Crystals that contain lithium screened by minimum direct gap

The search covers 14 crystals that contain lithium. Goal: a minimum direct gap of 2.637 eV, within 0.200 eV. Each candidate is run separately with HSE06@PBE in GPAW 26.7.0. The crystal structures were relaxed beforehand with PBEsol.

Each candidate comes with a known mean atomic mass, as follows:

```
candidate	structure	mean atomic mass (u)
LiInCl4	R-3m	43.9
LiAuRe2O8	I-4	58.7
Li7NbO6	R3	17.0
LiBO2	P2_1/c	12.4
LiPF6	R-3	19.0
LiSe2C	P2_1/c	44.2
LiInS2	R3m	46.5
LiLaTe2O8	I-4	44.1
Li16Ta2As8O	R-3	40.3
LiNbO3	P4mm	29.6
LiRePb2O6	Fm-3m	70.4
LiAg2PS4	I-42m	47.7
Li3TlH8N4	I-4	18.1
Li6HS2Cl	C2	14.2
```

In earlier results on crystals that contain lithium, mean atomic masses and minimum direct gaps mostly move in opposite directions: a higher mean atomic mass, a smaller minimum direct gap. That guides the choice.

To begin, LiInCl4 was calculated. It gives 3.755 eV.

The last result is above the target, so the search moves to a higher mean atomic mass. LiInS2, with 46.5 u, gives 2.906 eV.

Above target, so LiAg2PS4 is chosen for its higher mean atomic mass of 47.7 u. It yields 2.947 eV.

The rule of thumb fails for LiAg2PS4, whose result drifted from the target. More than mean atomic mass is at work. To bring the value down, the next candidate has a higher mean atomic mass: LiAuRe2O8 (58.7 u). It returns 2.459 eV.

With this result, the crystal sought is identified.